Worked exercise: screening crystals of space group R-3m for a given density

Out of 9 crystals of space group R-3m, the aim was to find one with a density of 9.1 g/cm³, allowing 0.5 g/cm³. Candidates were calculated one after another with PBE in SIESTA.

Before any runs were made, the mean atomic mass of every candidate was available, and the table listed it.

\begin{tabular}{lr}
\hline
candidate & mean atomic mass (u) \\
\hline
CaMgI2F2 & 59.36 \\
FeIr & 124.03 \\
CoNiSi4 & 38.33 \\
InCo & 86.88 \\
Ni3Bi3S8 & 75.68 \\
NaYS2 & 44.00 \\
Hf2CO & 96.25 \\
Cs4TiSnI12 & 123.39 \\
TiW3 & 149.85 \\
\hline
\end{tabular}

Earlier data on crystals of space group R-3m showed a higher mean atomic mass mostly paired with a higher density. The next candidate was chosen with this in mind.

The first candidate was CaMgI2F2, whose density came out as 3.0 g/cm³. The last value fell short of the target, so Hf2CO, with its higher mean atomic mass of 96.25 u, was calculated next, giving 12.8 g/cm³. A straight line through the last two results put the target at a mean atomic mass of about 82.32 u. Of the remaining candidates, InCo came nearest, at 86.88 u, and gave 8.9 g/cm³. The result was within the tolerance of the target, which identified this crystal as the one sought.